The aim is to find the share of Ge replaced by Sb that brings the lattice parameter b of Ge4Se3S (Pm) to 3.77 Å, within 0.01 Å. We answer this with rev-vdW-DF2 in Quantum ESPRESSO. The available settings are limited to 0, 6.25, 12.5 and 25 %.

We start at 0 % and obtain 3.84 Å. Since the first run starts from the edge of the range and gives too high a value, the search can only move one way. The run with 12.5 % follows and gives 3.81 Å. From a straight line through the two most recent runs, the target lies at roughly 29.2 %. At 25 %, the closest available setting, we find 3.75 Å. No setting meets the tolerance. The target of 3.77 Å lies between the results for 12.5 % and 25 %, which are neighbouring settings, but neither result falls within the tolerance. The closer of the two is 25 %, with 3.75 Å. A linear interpolation between the two results reaches the target at about 20.8 %.